My aim was to find a crystal among 11 crystals with the antifluorite structure with a volume per atom of 23.386 Å³, allowing a deviation of 0.500 Å³. Each candidate was calculated separately with MS2 in VASP. Before calculating anything, I listed the known mean atomic mass of every candidate.

| candidate | mean atomic mass (u) |
|---|---|
| Ga2Pt | 111.51 |
| Mg2Sn | 55.77 |
| Hg2Ge | 157.94 |
| In2Pt | 141.57 |
| Al2Ni | 37.55 |
| In2Sn | 116.12 |
| Cd2Pt | 139.97 |
| Al2Pt | 83.01 |
| Mg2Si | 25.56 |
| In2Bi | 146.21 |
| Al2Rh | 52.29 |

Earlier results for crystals with the antifluorite structure show that those with a higher mean atomic mass mostly have a larger volume per atom. I used this to guide my choice.

The search started with Al2Rh, whose volume per atom turned out to be 16.488 Å³.

The value was too low. I therefore picked Ga2Pt, with a higher mean atomic mass of 111.51 u, and got 17.113 Å³.

Because the result was too low, I looked for a higher mean atomic mass and chose Hg2Ge at 157.94 u. I got 23.511 Å³.

I reached the target with Hg2Ge at 23.511 Å³, after three runs.